### Crystals of space group C2/m: selection by maximum zone-centre phonon frequency without LO shift

Using PET-OMat-S in UPET 0.3.1, the maximum zone-centre phonon frequency without LO shift is calculated for candidates from a set of 12 crystals of space group C2/m, one after another, until one reaches 337 cm⁻¹ within 20 cm⁻¹.

The table below lists the mean nearest-neighbour distance of each candidate, taken from earlier calculations.

| candidate | mean nearest-neighbour distance (Å) |
|---|---|
| ZnCuS2 | 2.33 |
| NbW4 | 2.75 |
| WMo5N6 | 2.17 |
| TaCo5 | 2.45 |
| Zr2HfCN2 | 2.28 |
| MnNiSb6 | 2.58 |
| Sc5GaN6 | 2.22 |
| ZrPt2SnS8 | 2.45 |
| Sc2BN3 | 1.77 |
| CsYZn8 | 2.75 |
| NiCu2Pt | 2.55 |
| Ti5Al3N8 | 2.06 |

The choice is guided by earlier results for crystals of space group C2/m, in which a larger mean nearest-neighbour distance was mostly accompanied by a lower maximum zone-centre phonon frequency without LO shift.

The calculation for Sc2BN3, the first candidate, gives 1208 cm⁻¹. This is too high, so the next candidate should have a larger mean nearest-neighbour distance: MnNiSb6, with 2.58 Å. It gives 270 cm⁻¹. A straight line through the last two results places the target at a mean nearest-neighbour distance of about 2.52 Å. Of the remaining candidates, NiCu2Pt comes nearest, with 2.55 Å, and it gives 252 cm⁻¹. The value for NiCu2Pt runs against the expected trend and lies further from the target. Other factors besides the mean nearest-neighbour distance play a part, and the search continues. Since the result is below the target, a crystal with a smaller mean nearest-neighbour distance is chosen next. This is TaCo5, whose mean nearest-neighbour distance is 2.45 Å, and its result is 242 cm⁻¹. Here the rule of thumb fails: TaCo5 moves the result away from the target. The mean nearest-neighbour distance alone cannot predict the outcome, so the search proceeds. Since the result is below the target, a crystal with a smaller mean nearest-neighbour distance is chosen next. This is ZnCuS2, whose mean nearest-neighbour distance is 2.33 Å, and its result is 319 cm⁻¹. This is close enough to the target of 337 cm⁻¹, and the search among the crystals ends here.